# Share of Cd replaced by Mg as a handle on the density of ZnCd2S3 (I-4m2)

Which share of Cd replaced by Mg gives ZnCd2S3 (I-4m2) a density of 3.295 g/cm³, within 0.100 g/cm³? Calculations with PBEsol in VASP will tell us. Here the choice is fixed in advance: a run is possible at 0, 25, 50, 75 and 100 % and at no other setting.

Starting with 25 %, the result is 4.221 g/cm³.

The result is too high. To find out which way to go, we need a second point, taken at 75 %, and it comes out at 3.239 g/cm³. Close enough to 3.295 g/cm³, and the search ends after two runs.